The task is to find, among 9 films with (100) faces, a crystal whose ionisation energy is 8.850 eV within 0.100 eV. Each candidate is calculated in turn with PBE0@PBE, using GPAW 26.7.0. The crystal structures had been relaxed with PBEsol before these calculations. From earlier calculations, the candidates have the following band gaps:

| candidate | crystal structure | film | band gap (eV) |
|---|---|---|---|
| BaSeO3(100) | P2_1/m | 8.9 Å | 5.89 |
| ZrO2(100) | Pca2_1 | 10.5 Å | 6.19 |
| Zn3SeS2(100) | Imm2 | 5.8 Å | 4.07 |
| AgBiSCl2(100) | Cmcm | 4.0 Å | 3.93 |
| Cd4HgTe5(100) | I-4 | 10.3 Å | 2.36 |
| Al2InAsP2(100) | Imm2 | 4.0 Å | 3.44 |
| HfMoO5(100) | Pmn2_1 | 5.7 Å | 4.91 |
| Y3P3Se2O10(100) | – | 10 Å, Se at the surface | 3.73 |
| BaPbH2Cl2(100) | – | 9 Å, Pb at the surface | 3.63 |

The choice of candidate rests on a trend from earlier results for films with (100) faces. Those with a larger band gap mostly show a higher ionisation energy.

The first candidate is BaSeO3(100), with an ionisation energy of 6.371 eV. Below the target: the next choice is ZrO2(100), with a larger band gap of 6.19 eV, giving 8.917 eV. This is the crystal sought. It was found after two runs.